The question is which of the 9 crystals of space group R-3m that contain ruthenium reaches a maximum zone-centre phonon frequency without LO shift of 221 cm⁻¹ within 10 cm⁻¹. Each candidate gets its own calculation with PBEsol in the unnamed plane-wave code.

The mean atomic mass of each candidate is already known:

```
candidate   mean atomic mass (u)
RuMo                        98.5
RhRu                       102.0
TiTaAl2Ru4                  85.9
Pt3Ru2                     157.5
TiNbAl2Ru4                  74.9
AgRu                       104.5
PdRuO2                      59.9
NiRu                        79.9
NaRuO2                      39.0
```

Among crystals of space group R-3m that contain ruthenium, those with a higher mean atomic mass mostly have a lower maximum zone-centre phonon frequency without LO shift. Earlier results show this. The search uses it.

1. The first calculation, for TiTaAl2Ru4, gives 324 cm⁻¹.
2. The value is too high. So the next pick is AgRu, whose mean atomic mass is higher, at 104.5 u. It gives 229 cm⁻¹.

This crystal is the one sought. No further candidates need checking.